Among 12 crystals that contain zinc, the aim is to find one whose band gap is 1.6 eV, within 0.1 eV. Each candidate is calculated in turn with PBE using CP2K.

Earlier calculations provide the formation energy for all candidates, shown in the table.

```
candidate   structure  formation energy (eV/atom)
ZnSnN2         Pna2_1                        0.12
ZnCdSn2O4      P4/mmm                       −0.83
CaZn2Pd3       P6/mmm                       −0.62
Zn2GeO3          P3m1                       −1.13
ZnGeCS           Pmm2                        0.13
ZnSnN2            R3m                        0.19
Ca2Zn3Si         R-3m                       −0.28
MgZn5O6          P31m                       −1.61
RbScZnN2        P-4m2                       −0.61
Mg2ZnO3          C2/c                       −2.16
ScZnCdCuS4        I-4                       −0.97
Zn4PbS5        I4/mmm                       −0.44
```

Among crystals that contain zinc, a higher formation energy has mostly gone with a smaller band gap in earlier results, and the search uses this as a guide.

For the first candidate, RbScZnN2, the result is 0.8 eV.

That is too low, so a crystal with a lower formation energy comes next: MgZn5O6, whose formation energy is −1.61 eV/atom. It gives 1.1 eV.

Since the value is too low, the search turns to a lower formation energy, choosing Mg2ZnO3 (−2.16 eV/atom). It gives 2.4 eV.

The search ended without a match. Judging by the results so far and the rule that guided the search, the wanted crystal should have a formation energy between −2.16 eV/atom and −1.61 eV/atom, but none of the untried candidates falls in that range. The closest result was that of MgZn5O6, at 1.1 eV.